Using MEAM in LAMMPS, I searched for the biaxial strain in the (0001) plane at which AlN (wurtzite) has a volume per atom of 10.436 Å³, within 0.010 Å³. The answer has to come from runs at -0.75, 0, +0.75 and +1.5 %, as I cannot run at any other setting.

My first run was at +0.75 %, and the result is 10.519 Å³. The current value is too high. From physics, stretching a crystal usually gives it more volume. The next setting is therefore -0.75 %, and there the value is 10.360 Å³.

A straight line through the two latest runs points to about -0.03 %. The nearest available setting is 0 %, where I obtained 10.440 Å³. I accepted this value, since it lies within the tolerance, and made no further runs.